This search looks for the thickness of a film with (010) faces that gives Cd3HgTe4 (Cm) a band gap of 1.34 eV, within 0.04 eV. Each run is a calculation with PBEsol in VASP. The calculations could be run only at 4.6, 6.9, 9.2 and 11.5 Å.

A first run at 6.9 Å returns 1.61 eV. Too high, then. One point alone does not reveal the direction, so the next run is at 4.6 Å. It returns 2.06 eV.

The value got worse, not better. We turn around and run at 9.2 Å. It gives 1.37 eV. It lies within the tolerance of the target. No further run is needed.